At which strain along [0001] under uniaxial stress does the volume per atom of MgCuSe2 (R3m) reach 23.657 Å³, within 0.020 Å³? Calculations with PET-OMat-S in UPET answer this question. Calculations can only be run at -2, -1, 0, +1 and +2 %.

The first run, at 0 %, gives 23.771 Å³. Because stretching a crystal usually gives it more volume, a value that is too high calls for a move toward −1 %. The run there gives 23.689 Å³.

Right direction, not far enough. Going further, to −2 %, gives 23.598 Å³. Neither −2 % nor −1 % comes within the tolerance, although their results enclose 23.657 Å³ and no setting lies between them. Of the two, −1 % is closer, with 23.689 Å³. Interpolating linearly gives about −1.4 % as the point where 23.657 Å³ would be reached.